HfTi2CN2 (Imm2): solving for the strain along [100] under uniaxial stress that yields a given volume per atom

Goal of this workflow: a volume per atom of 10.35 Å³ (within 0.01 Å³) for HfTi2CN2 (Imm2), reached by adjusting the strain along [100] under uniaxial stress. Each run is a PBEsol calculation in VASP 6.6.1. The settings available for a run are -1, -0.5, 0, +0.5 and +1 %, and nothing in between.

To begin, we calculate at 0 %. The result is 10.29 Å³. The current result is too low. It is known that stretching a crystal usually gives it more volume, so the search continues with +0.5 %. This gives 10.32 Å³. A linear estimate from the last two runs suggests +1.00 %. The nearest setting on offer is +1 %, and it gives 10.35 Å³. The result falls within the tolerance, which completes the search.